Crystals of space group P-3m1 screened by density

With PBEsol in the unnamed plane-wave code, 13 crystals of space group P-3m1 are calculated one at a time until a density within 0.50 g/cm³ of 5.41 g/cm³ is found.

For each candidate the mean atomic mass is known in advance. The table gives these values.

```json
[
  {"candidate": "BaSi2", "mean atomic mass (u)": 64.50},
  {"candidate": "Mn3N2", "mean atomic mass (u)": 38.57},
  {"candidate": "Cr2C", "mean atomic mass (u)": 38.67},
  {"candidate": "CaCu2S2", "mean atomic mass (u)": 46.26},
  {"candidate": "In2O3", "mean atomic mass (u)": 55.53},
  {"candidate": "PtTe2", "mean atomic mass (u)": 150.09},
  {"candidate": "Pt", "mean atomic mass (u)": 195.08},
  {"candidate": "GeSb4Te7", "mean atomic mass (u)": 121.07},
  {"candidate": "W2C", "mean atomic mass (u)": 126.56},
  {"candidate": "Ti2Al", "mean atomic mass (u)": 40.91},
  {"candidate": "WSe2", "mean atomic mass (u)": 113.93},
  {"candidate": "Mg2ZnO3", "mean atomic mass (u)": 27.00},
  {"candidate": "Mg2H2O3", "mean atomic mass (u)": 14.09}
]
```

Among crystals of space group P-3m1, earlier calculations indicate that a higher mean atomic mass usually goes with a higher density, and the search is guided accordingly. Candidate 1: Pt. Result: 21.48 g/cm³. Above target. Next: Mg2ZnO3, lower mean atomic mass (27.00 u). Result: 4.73 g/cm³. Joining the two latest results by a straight line places the target near a mean atomic mass of 33.82 u. Mn3N2, with 38.57 u, is the nearest remaining candidate and yields 7.27 g/cm³. No crystal was found to meet the target of 5.41 g/cm³. According to the rule governing the search and the values obtained so far, the required mean atomic mass lies between 27.00 u and 38.57 u, and none of the untried candidates lies within that span. Closest recorded value: 4.73 g/cm³, for Mg2ZnO3.